To find the biaxial strain in the (010) plane that gives V2WMoS8 (Pmm2) a volume per atom of 17.022 Å³ within 0.030 Å³, I ran a series of PBE+D3(BJ) calculations with GPAW 26.7.0. Only a fixed set of settings could be run, namely -0.75, 0, +0.75 and +1.5 %.

The first run, at 0 %, gave 16.849 Å³. It is known that stretching a crystal usually gives it more volume. Because the current value was too low, this pointed to +1.5 % as the next setting, and the run there gave 17.230 Å³. A straight line through the last two runs reaches the target at about +0.68 %. The nearest available setting is +0.75 %, and it gave 17.041 Å³. Since this value lies within the tolerance, no further runs were needed, and the search took three runs in total.